**Which of the crystals of space group Imma has the wanted band gap**

Out of 11 crystals of space group Imma, we want one whose band gap comes to 0.4 eV, with a tolerance of 0.1 eV. The band gap is computed with PBEsol in the unnamed plane-wave code, one candidate after another.

The table below lists the mean nearest-neighbour distance of each candidate, taken from earlier calculations.

| candidate | mean nearest-neighbour distance (Å) |
|---|---|
| TbAl4 | 2.7575 |
| Si2Ge | 2.3723 |
| LuZr2AlO7 | 2.0614 |
| Ca3SiO | 2.4858 |
| SrRuSe3 | 2.6141 |
| ScZnAlO4 | 1.9566 |
| Ge2SiN4 | 1.8956 |
| FeCo | 2.4135 |
| InGaZnO4 | 2.0189 |
| MgAlGaO4 | 1.9407 |
| MgZnSiS4 | 2.3392 |

Within crystals of space group Imma, earlier results link the two properties. Crystals with a larger mean nearest-neighbour distance mostly have a smaller band gap, and we pick the next candidate with this in mind.

We start with FeCo, which gives 0.0 eV. We are below the target. The next crystal, MgZnSiS4, has a smaller mean nearest-neighbour distance (2.3392 Å) and gives 0.4 eV. That matches the target within the tolerance, and the search ends with this crystal.